**A search among crystals that contain silver for a given elastic constant C44**

Which of 9 crystals that contain silver has an elastic constant C44 of 31 GPa, to within 1 GPa? To answer this, candidates are calculated one after another with PBEsol, using VASP. The candidates and their formation energies, as known from earlier calculations, are summarised below.

| candidate | structure | formation energy (eV/atom) |
|---|---|---|
| NaAgBr2 | R-3m | -1.02 |
| GaInAg2O4 | P-3m1 | -1.17 |
| MgAgP | half-Heusler | -0.19 |
| AlCuAg | P3m1 | -0.03 |
| Cs3AgO | P6_3/mmc | -0.61 |
| Li3AgH4F8 | R-3m | -2.08 |
| NiCu2Ag | P-3m1 | 0.13 |
| Mg2AlAgSe4 | I-42m | -0.90 |
| AgInTe2 | I-42d | -0.22 |

Earlier results for crystals that contain silver show that those with a higher formation energy mostly have a higher elastic constant C44, and this guides the choice of candidates. The search started from NiCu2Ag, for which the calculated elastic constant C44 is 42 GPa. As the value is too high, the search moved to a lower formation energy, taking Cs3AgO (-0.61 eV/atom). The outcome was 2 GPa. The last two results, taken on a straight line, point to a formation energy of approximately -0.07 eV/atom. This is best matched among the remaining crystals by AlCuAg, with -0.03 eV/atom. The result was 37 GPa. A straight line through the last two results places the target at a formation energy of about -0.13 eV/atom. Of the remaining candidates, MgAgP comes nearest, at -0.19 eV/atom, and it gave 32 GPa. This crystal is therefore the one sought, and the search is concluded after four runs.